# Finding the strain along [100] under uniaxial stress that gives Ti4CN3 (C2/m) a wanted volume per atom

This section searches for the strain along [100] under uniaxial stress that brings the volume per atom of Ti4CN3 (C2/m) to 9.44 Å³, within 0.01 Å³. All runs use PBEsol in VASP. We can only run the calculations at -0.8, 0, +0.8 and +1.6 %.

We begin with a run at +0.8 %, which gives 9.49 Å³. So far the result is too high. We know that stretching a crystal usually gives it more volume. This points to −0.8 %, which yields 9.41 Å³. The last two runs suggest, by a straight line, that the target lies at about −0.20 %. We therefore run at 0 %, the closest available choice, and get 9.45 Å³. The result falls within the tolerance, so no further run is needed.